This experiment searches 8 sheets that contain tungsten for an ionisation energy of 4.87 eV, allowing 0.10 eV either way. Each candidate is calculated separately with r2SCAN+rVV10, using the unnamed code. The mean nearest-neighbour distance of each candidate is known from earlier calculations and is listed in the table below.

| candidate | form | mean nearest-neighbour distance (Å) |
|---|---|---|
| Ag2WSe4 | single layer | 2.4373 |
| WMoTe4 | 2 layers | 2.7201 |
| WS2 | turned 180°, S over a hollow | 2.4065 |
| WMoO6 | 2 layers | 1.7672 |
| WTe2 | 2 layers | 2.7217 |
| WMoSe4 | single layer | 2.5260 |
| WMoS4 | single layer | 2.4015 |
| ZnWO4 | single layer | 1.8427 |

For sheets that contain tungsten, earlier results suggest that the mean nearest-neighbour distance and the ionisation energy mostly move in opposite directions. Candidates with a larger mean nearest-neighbour distance are therefore expected to have a lower ionisation energy. We start with ZnWO4. Its ionisation energy comes out as 7.94 eV. Because the last result exceeds the target, Ag2WSe4 is taken next for its larger mean nearest-neighbour distance of 2.4373 Å. Its result is 5.31 eV. From the last two points, a straight line suggests a mean nearest-neighbour distance of about 2.5368 Å. Among those left, WMoSe4 is closest at 2.5260 Å. Its result is 5.47 eV. The result for WMoSe4 moved away from the target, against the rule of thumb, so the mean nearest-neighbour distance is not all that counts. The search continues. Since the value is too high, the next crystal should have a larger mean nearest-neighbour distance. The choice is WMoTe4, at 2.7201 Å, and it yields 4.95 eV. The result matches the target of 4.87 eV within the tolerance, and this crystal is the one sought. The search ends after four runs.